At which thickness of a film with (100) faces does the minimum direct gap of CdHgS2 (Pna2_1) come to 1.4 eV, within 0.1 eV? This was determined from sX-LDA calculations in VASP. Each structure had been relaxed with HSE06 before the present calculations. Only the settings 3.6, 7.2, 10.8 and 14.3 Å are accessible in the present set of runs.

Starting from 7.2 Å, we obtain 1.8 eV. The value exceeds the target, and with a single run the direction is unknown. At 3.6 Å, a second calculation gives 2.1 eV. Going in the opposite direction, to 10.8 Å, gives 1.6 eV. The last step went in the right direction but not far enough, so we continued to 14.3 Å, which gives 1.4 eV. No further settings were tried, as this value falls within the tolerance. The search thus required four runs.

The runs described above are listed below in the order in which they were performed.

```
thickness (Å)  minimum direct gap (eV)
7.2                                1.8
3.6                                2.1
10.8                               1.6
14.3                               1.4
```